**Searching among crystals of space group Cm for a given band gap**

To find which of 14 crystals of space group Cm has a band gap of 3.042 eV within 0.100 eV, candidates are calculated one at a time with PBEsol0 in VASP. All structures used here had previously been relaxed with PBE. The candidates and their known mean atomic mass are as follows:

```
candidate      mean atomic mass (u)
ScInN2                         46.9
ZnCdHg2S4                      88.4
AlGa6Sb2As5                    76.0
AlIn3Sb2As2                    95.6
Sc2AlGaIn2N6                   41.7
Ga4In2As3P3                    68.9
HfTiSi8C10                     28.6
ScBN2                          20.9
TaNbO5                         50.6
Al5Sb2As2P                     55.9
Al5GaIn2As6N2                  57.0
TaVO5                          44.6
ScGaInN3                       45.3
Mg2TiSiO6                      22.1
```

Earlier results for crystals of space group Cm show that those with a higher mean atomic mass mostly have a smaller band gap. This guides the choice of the next candidate.

The search starts with Mg2TiSiO6, whose band gap comes out as 4.414 eV.

Since the value is too high, the search turns to a higher mean atomic mass, choosing ScInN2 (46.9 u). It gives 3.085 eV.

This is the crystal the search was looking for, found after two runs.